## Adjustment of the biaxial strain in the (0001) plane to reach a chosen band gap for TiSiC2 (P3m1)

For TiSiC2 (P3m1), we look for the biaxial strain in the (0001) plane giving a band gap of 0.972 eV, accepting results within 0.006 eV. The calculations use LDA in Quantum ESPRESSO 7.5. The workflow supports runs at the following settings only: -1, 0, +1 and +2 %.

At 0 %, the initial run yields 1.010 eV. Too high. A single run cannot indicate the direction of change, so we try +2 % next, which gives 1.095 eV. The last two runs, joined by a straight line, point to about -0.9 %. Running at the nearest available setting, -1 %, gives 0.973 eV. The result is close enough to 0.972 eV, and the search stops here after three runs.

For reference, the runs are tabulated below in the sequence in which they were made.

| strain (%) | band gap (eV) |
|---|---|
| 0 | 1.010 |
| 2 | 1.095 |
| -1 | 0.973 |